This memo describes a search among 9 crystals of space group Pmn2_1 for a crystal whose effective hole mass is 0.5 mₑ, within 0.1 mₑ. Each candidate is calculated in turn with PBEsol in the unnamed plane-wave code. For each candidate, the minimum direct gap has been calculated before. These values are collected in the table below.

| candidate | minimum direct gap (eV) |
|---|---|
| CsRbPb2Cl6 | 3.345 |
| CsRbPb2Br6 | 2.817 |
| ZnAg2SiS4 | 1.326 |
| ZrGeO4 | 1.972 |
| Ag3PS4 | 0.980 |
| HfGeO4 | 2.074 |
| GaAlSb2 | 0.435 |
| Ga2AsP | 1.031 |
| YScO3 | 2.239 |

Earlier results for crystals of space group Pmn2_1 show that those with a larger minimum direct gap mostly have a larger effective hole mass. This guides the choice of candidates.

The search begins with ZnAg2SiS4. Its effective hole mass is 1.1 mₑ. Since the value is too high, the next choice is GaAlSb2, with a smaller minimum direct gap of 0.435 eV. The result is 0.1 mₑ. A linear estimate from the last two results places the target near a minimum direct gap of 0.791 eV. The closest remaining candidate is Ag3PS4 (0.980 eV), which gives 0.8 mₑ. After three runs, the search ends without a match. The results so far, together with the rule that guided the search, place the wanted crystal at a minimum direct gap between 0.435 eV and 0.980 eV. None of the remaining candidates falls in that range. The closest result was that of Ag3PS4, at 0.8 mₑ.